### Locating the biaxial strain in the (001) plane at which GeSnO4 (Cmmm) reaches the wanted in-plane stress

This search fixes the biaxial strain in the (001) plane for which GeSnO4 (Cmmm) reaches an in-plane stress of -5.49 GPa, give or take 0.90 GPa. Calculations: rigid-ion Morse, LAMMPS. We can run the calculations only at -2, -1, +1 and +2 %.

We start at +1 % and get 4.55 GPa.

We know that more stretching needs more tensile stress. With the value too high, the next setting is -2 %, and it returns -10.24 GPa.

A straight line through the last two runs reaches the target at about -1.0 %. The nearest available setting is -1 %, and it gives -4.95 GPa.

The value is close enough to -5.49 GPa, so the search closes after three runs.

The following table collects the runs above in chronological order.

```
strain (%)  in-plane stress (GPa)
1                            4.55
-2                         -10.24
-1                          -4.95
```